## Finding the biaxial strain in the (0001) plane that gives ZrHf (WC type) the mean nearest-neighbour distance we want

For ZrHf (WC type), we look for the biaxial strain in the (0001) plane that brings the mean nearest-neighbour distance to 3.149 Å, within 0.002 Å. Each run uses SevenNet-l3i5 in SevenNet. Here the calculations cover -1, 0, +1 and +2 % and no other settings.

The first run, at 0 %, gives 3.164 Å. That is too high, and one run doesn't tell us which way to go, so we try +2 % next, which gives 3.134 Å. A straight line through our last two results says about +1.0 %. We pick +1 %, the setting nearest to it, and get 3.149 Å. We now hit 3.149 Å within the tolerance, which finishes the search after three runs.

The table below lists every run from above, in the order we ran them.

```
strain (%)  mean nearest-neighbour distance (Å)
0                                         3.164
2                                         3.134
1                                         3.149
```